Finding the biaxial strain in the (110) plane that gives Ru2SiGe (P4/mmm) a chosen density

Using PBE in CP2K, I searched for the biaxial strain in the (110) plane at which Ru2SiGe (P4/mmm) has a density of 9.27 g/cm³, within 0.02 g/cm³. Calculations are possible at -2, -1, 0, +1 and +2 % only, and at no other setting.

A first calculation at 0 % gives 9.37 g/cm³. So far the value is too high. Since stretching a crystal usually lowers its density, I moved to +1 %, which gives 9.28 g/cm³. This is within the tolerance, so I ended the search here.